In this example we ask at which strain along [010] under uniaxial stress the mean nearest-neighbour distance of SrHf5 (P2/m) reaches 3.0551 Å, within 0.0008 Å. We answer the question with calculations using r2SCAN in VASP 6.6.1. In the present case, a calculation can be run at 0, +0.75, +1.5 and +2.25 % only.

At +1.5 %, the calculated value is 3.0659 Å.

The current value is too high. From physics we expect the following: stretching a crystal usually moves its atoms apart. Following this, we continue with 0 % and obtain 3.0552 Å. Since this value is close enough to the target of 3.0551 Å, the search is complete. It took two runs.